## Locating a chosen density of states near the Fermi level among films that contain titanium

The task is to find, among 12 films that contain titanium, one whose density of states near the Fermi level is 0.899 states/eV per atom within 0.020 states/eV per atom. Candidates are calculated one by one with PBE, using the unnamed code.

Each candidate has a mean nearest-neighbour distance known from earlier calculations. These values appear in the following table.

```
candidate        crystal structure                     film  mean nearest-neighbour distance (Å)
ZrTiN2(11-20)                 R-3m                    6.3 Å                                 2.06
TiAlCu2(110)                  P4mm                   10.3 Å                                 2.51
HfTiSi4(001)                  C2/m                    7.2 Å                                 2.49
TiTaAlC(11-20)              P6_3mc                    7.7 Å                                 2.26
TiWCN(11-20)                  P3m1                    8.7 Å                                 2.09
TiTaC2(110)                 P4/mmm                   13.3 Å                                 2.16
TiAgGe(10-10)                P-62m                   17.5 Å                                 2.62
TiPtSi2(010)                Pmc2_1                    9.4 Å                                 2.42
ZrTi2NbSi4(010)                  –  14 Å, Nb at the surface                                 2.52
HfTi3(110)                  P4/mmm                    8.5 Å                                 2.76
Ti3Pd5(110)                 P4/mmm                    7.0 Å                                 2.61
TiS(10-10)               NiAs type                   11.3 Å                                 2.42
```

In the search that follows, one guide is the trend seen earlier for films that contain titanium: where the mean nearest-neighbour distance is larger, the density of states near the Fermi level is mostly higher as well. The first candidate is HfTiSi4(001), whose density of states near the Fermi level comes out at 0.386 states/eV per atom. This is too low, so a crystal with a larger mean nearest-neighbour distance comes next: HfTi3(110), with 2.76 Å. It gives 1.614 states/eV per atom. Drawing a straight line through the last two points, one expects the target at a mean nearest-neighbour distance of roughly 2.60 Å. The nearest remaining crystal is Ti3Pd5(110), with 2.61 Å, which yields 0.902 states/eV per atom. That matches the target of 0.899 states/eV per atom within the tolerance, so this is the crystal that was looked for.